In this example we wanted to know at which biaxial strain in the (0001) plane the mean nearest-neighbour distance of SrMg3 (P6_3/mmc) reached 3.305 Å, within 0.001 Å. We answered this with PBE calculations in VASP 6.6.1. We could only run calculations at 0, +0.75, +1.5 and +2.25 %, so we limited the search to these settings.

At 0 %, the first calculation gave 3.302 Å. At this point the value was too low. We knew that stretching a crystal usually moves its atoms apart, so we chose +0.75 % as the next setting, on the side that this pointed to. It gave 3.305 Å. This met the target of 3.305 Å within the tolerance, so we stopped.